# Finding a crystal with a wanted band gap among crystals that contain tin

Among 10 crystals that contain tin, we want one with a band gap of 0.93 eV, accepting a deviation of up to 0.04 eV. The candidates are run one by one with AM05+SOC in VASP 6.6.1. We start from the mean nearest-neighbour distance of each candidate, which earlier calculations provide:

| candidate | structure | mean nearest-neighbour distance (Å) |
|---|---|---|
| SnPb2S3 | I4/mmm | 2.8854 |
| SnC | zinc blende | 2.1856 |
| MgZnSn | half-Heusler | 2.7560 |
| MgAgSn | half-Heusler | 2.7917 |
| MgAuSn | half-Heusler | 2.7736 |
| MgCuSn | half-Heusler | 2.6669 |
| Sn7C | P-43m | 2.4969 |
| SnO2 | fluorite | 2.1988 |
| SnC7 | P-43m | 1.7055 |
| SnO2 | rutile | 2.0719 |

Earlier results for crystals that contain tin show that those with a larger mean nearest-neighbour distance mostly have a smaller band gap. We use this to guide the choice of candidates.

We started with SnC, which gives 0.80 eV.

Since the value is too low, we picked SnO2 (rutile), which has a smaller mean nearest-neighbour distance of 2.0719 Å. The result is 0.93 eV.

That matches the target of 0.93 eV within the tolerance, and the search ends after two runs.